Our goal is a crystal with a density of 6.7 g/cm³, allowing 0.2 g/cm³ either way. There are 12 crystals of space group P3m1 to choose from, and each calculation, done with LDA in SIESTA 5.4.2, covers one of them.

The candidates and their known mean atomic mass are as follows.

| candidate | mean atomic mass (u) |
|---|---|
| LiInSe2 | 70 |
| MgCdSeS | 62 |
| Si3Sn | 51 |
| TiMoSe2S2 | 61 |
| Cd6TeSe5 | 100 |
| Al3SbN2 | 38 |
| MgHg2S3 | 87 |
| Pt2TeSe2S | 118 |
| Sb8TeSe3 | 112 |
| Cd4Hg2SeS5 | 91 |
| B3SbAs2 | 51 |
| In2AuPd2 | 128 |

For crystals of space group P3m1, earlier results show the mean atomic mass and the density mostly rising together, so a higher mean atomic mass suggests a higher density. That guides our choice.

The first candidate is TiMoSe2S2. Its density comes out as 5.4 g/cm³.

This is too low, so a crystal with a higher mean atomic mass is chosen next: LiInSe2, with a mean atomic mass of 70 u. It gives 4.7 g/cm³.

This time the rule of thumb failed: LiInSe2 took us further from the target. The mean atomic mass alone does not decide the outcome. Since the result is too low, Cd6TeSe5 comes next. Its mean atomic mass of 100 u is higher. The calculation gives 6.0 g/cm³.

Drawing a straight line through the last two points, we expect the target near a mean atomic mass of 116 u. The closest candidate left is Pt2TeSe2S, at 118 u. Its result is 9.8 g/cm³.

The last two results define a straight line that meets the target at a mean atomic mass of around 103 u. The nearest remaining crystal is Sb8TeSe3 (112 u), which gives 6.6 g/cm³.

That matches the target of 6.7 g/cm³, so the search ends with this crystal.